## Search over biaxial strain in the (0001) plane for a target minimum direct gap in Al2CS (R3m)

The aim is to find the biaxial strain in the (0001) plane at which the minimum direct gap of Al2CS (R3m) reaches 1.834 eV, within 0.009 eV. This is determined by calculations with PBE+D3 in Quantum ESPRESSO. Prior to these calculations, the structures had been relaxed using PBE. Calculations are available only at -3.6, -2.4, -1.2 and 0 %.

The search was started at -2.4 %, where a value of 1.733 eV was obtained. A value below the target was obtained, and one run alone gives no direction, so -3.6 % was tried next, with the result 1.661 eV. A linear estimate from the last two results places the target near -0.7 %. The closest available setting is -1.2 %, which gave 1.792 eV. A straight line through the last two runs reaches the target at about -0.4 %. The nearest available setting, 0 %, gave 1.839 eV. This lies within the tolerance, and the search was completed.